The aim is to find which of 10 films with (111) faces has a surface energy of 1.4 J/m², to within 0.1 J/m². The surface energy is calculated with PBEsol in the unnamed code, one candidate at a time. The table below gives the mean nearest-neighbour distance of each candidate, taken from earlier calculations.

| candidate | crystal structure | film | mean nearest-neighbour distance (Å) |
|---|---|---|---|
| FeNi3(111) | Cu3Au type | 6.0 Å | 2.44 |
| Cu2O(111) | Pn-3m | 12.2 Å | 1.83 |
| Co(111) | Fd-3m | 5.6 Å | 2.32 |
| GaFe3(111) | Cu3Au type | 6.2 Å | 2.49 |
| In8Ag3Au(111) | Pm-3m | 7.6 Å | 2.81 |
| AuSn2(111) | fluorite | 7.7 Å | 2.85 |
| AlFe3(111) | Cu3Au type | 10.4 Å | 2.48 |
| W(111) | bcc | 6.4 Å | 2.62 |
| TiGa3(111) | Cu3Au type | 11.4 Å | 2.69 |
| Cu3Au(111) | Cu3Au type | 12.9 Å | 2.59 |

Previous work on films with (111) faces shows that a larger mean nearest-neighbour distance usually goes with a lower surface energy. Within films with (111) faces, this serves as a guide when choosing which candidate to calculate.

For Co(111), the first candidate, the surface energy comes out at 2.8 J/m². The result is above the target, which points to a crystal with a larger mean nearest-neighbour distance. TiGa3(111), whose mean nearest-neighbour distance is 2.69 Å, gives 0.6 J/m². A linear estimate based on the last two results puts the required mean nearest-neighbour distance at about 2.56 Å. The nearest candidate left is Cu3Au(111), with 2.59 Å, and the calculation gives 1.4 J/m². This crystal matches the target within the tolerance and is the one sought.